Searching films with (010) faces for a crystal of given electron affinity

The task is to find which of 13 films with (010) faces reaches an electron affinity of 2.35 eV ±0.09 eV. Candidates are run one by one with TPSS in VASP. The structures were relaxed with PBEsol beforehand. Each candidate's band gap, from earlier calculations:

```json
[
  {"candidate": "Al4Sb3As(010)", "crystal structure": "Cm", "film": "4.3 Å", "band gap (eV)": 1.587},
  {"candidate": "Ga3InSbAs3(010)", "crystal structure": "Cm", "film": "10.4 Å", "band gap (eV)": 0.690},
  {"candidate": "AlHO2(010)", "crystal structure": "Pnma", "film": "7.1 Å", "band gap (eV)": 4.185},
  {"candidate": "BaSn2PbS4(010)", "crystal structure": "–", "film": "12 Å, Pb at the surface", "band gap (eV)": 1.876},
  {"candidate": "TiSiN2O(010)", "crystal structure": "Cc", "film": "11.6 Å", "band gap (eV)": 1.935},
  {"candidate": "HfO2(010)", "crystal structure": "P2_1/c", "film": "10.3 Å", "band gap (eV)": 1.965},
  {"candidate": "GeSe2(010)", "crystal structure": "Fdd2", "film": "15.7 Å", "band gap (eV)": 1.520},
  {"candidate": "LaYSc2O6(010)", "crystal structure": "Cm", "film": "3.5 Å", "band gap (eV)": 3.109},
  {"candidate": "MgZn3SeS3(010)", "crystal structure": "Cm", "film": "5.8 Å", "band gap (eV)": 2.994},
  {"candidate": "BaSnS2(010)", "crystal structure": "–", "film": "12 Å, Ba at the surface", "band gap (eV)": 1.907},
  {"candidate": "AlGa2In2P5(010)", "crystal structure": "Imm2", "film": "7.9 Å", "band gap (eV)": 1.176},
  {"candidate": "AlBN2(010)", "crystal structure": "Pmc2_1", "film": "15.0 Å", "band gap (eV)": 2.151},
  {"candidate": "Ge2TeS(010)", "crystal structure": "Cm", "film": "11.9 Å", "band gap (eV)": 0.751}
]
```

Going by past results for films with (010) faces, those with a larger band gap mostly show a smaller electron affinity, and the candidate is chosen accordingly. Starting with TiSiN2O(010): 3.22 eV. Too high. A larger band gap should help, so MgZn3SeS3(010) (2.994 eV) comes next and yields 3.12 eV. Since the value is too high, the next candidate is AlHO2(010), whose band gap is larger (4.185 eV). Result: 2.31 eV. This crystal fits, so the search stops.